Search for a target band gap among crystals that contain zinc

Among 14 crystals that contain zinc, a crystal with a band gap of 3.4 eV, within 0.1 eV, was sought by calculating the band gap of one candidate after another with LDA in CP2K. The atomic positions and cell shapes had been optimized beforehand with PBE.

For all candidates, the mean atomic mass is known beforehand, as shown below.

| candidate | structure | mean atomic mass (u) |
|---|---|---|
| MgZnAg6 | P4/mmm | 92 |
| MgZn3O4 | I-42m | 36 |
| Zn3Cd3Te2C2 | Cmm2 | 81 |
| MgZnO2 | Pmn2_1 | 30 |
| MnZnTe2 | C2/m | 94 |
| ZnPb2 | I4/mcm | 160 |
| MnZnTe2 | Cm | 94 |
| Mg2ZnCdO4 | P4/mmm | 36 |
| NaZnP2HO7 | P-1 | 22 |
| ZnFeCo2 | P4/mmm | 60 |
| Zn2P2O7 | C2/m | 28 |
| Mg5ZnSe6 | R3 | 55 |
| MgZn3CdO5 | R3m | 41 |
| Mg3Zn2O5 | R-3m | 28 |

In earlier results for crystals that contain zinc, the band gap mostly falls as the mean atomic mass rises, and this relation guided which candidate came next. The initial candidate, ZnFeCo2, has a calculated band gap of 0.0 eV. The result lies below the target, and the search moves to a lower mean atomic mass. For NaZnP2HO7 (22 u) the calculation yields 4.2 eV. Since the value exceeds the target, the next candidate is MgZn3CdO5, whose mean atomic mass is higher at 41 u. Its result is 0.4 eV. As the value is below the target, Zn2P2O7 is chosen next for its lower mean atomic mass of 28 u, and it gives 3.4 eV. This crystal is therefore the one that was sought, and the search ended there.